The task here is to find, among 13 crystals of space group Imm2, a crystal whose band gap is 2.700 eV within 0.100 eV. Each candidate is calculated in turn with r2SCAN in GPAW. The geometries entering these calculations come from an earlier relaxation with PBEsol.

The mean atomic mass of each candidate is already known and is listed in the table below.

| candidate | mean atomic mass (u) |
|---|---|
| Si4GePb | 65 |
| BaCaTi2O6 | 37 |
| ZnCd2Se3 | 88 |
| SnPb2TeSe2 | 136 |
| NbNiPt | 116 |
| Al5As4P | 47 |
| In3As2N | 85 |
| Nb2AsP | 73 |
| Zn5Te2Se3 | 82 |
| TaW3Si7Ge | 83 |
| Ge9Sn | 77 |
| Al3As2P | 44 |
| BaTi2PbO6 | 54 |

Earlier results for crystals of space group Imm2 show that those with a higher mean atomic mass mostly have a smaller band gap. We use this to guide the choice among the candidates.

For Si4GePb, the first candidate, the calculation yields 0.206 eV.

Too low. Following the rule of thumb, we move to a lower mean atomic mass and calculate Al3As2P (44 u), which gives 1.783 eV.

To raise the value, the next candidate is BaCaTi2O6, with a lower mean atomic mass, namely 37 u. Its result is 2.739 eV.

With this value inside the tolerance, the search is complete after three runs, and this crystal is the one sought.